We look for the share of Te replaced by Se that brings the lattice parameter c of Te (P3_121) to 5.7399 Å (tolerance 0.0300 Å), calculating with PET-OMat-S+D3(BJ) in UPET 0.3.1. Calculations can be done at 0, 33.3, 50, 91.7 and 100 % and at no other setting.

We start at 33.3 % and get 5.6743 Å. That falls short of the target. A second run at 50 % should show the direction, and it gives 5.5516 Å. That step made things worse. Going the other way, to 0 %, gives 5.8249 Å. The search ends without a match. The target of 5.7399 Å falls between the results for 0 % and 33.3 %, two neighbouring settings, and neither result is close enough. 33.3 % comes nearest with 5.6743 Å. Interpolating linearly puts the target at about 18.8 %.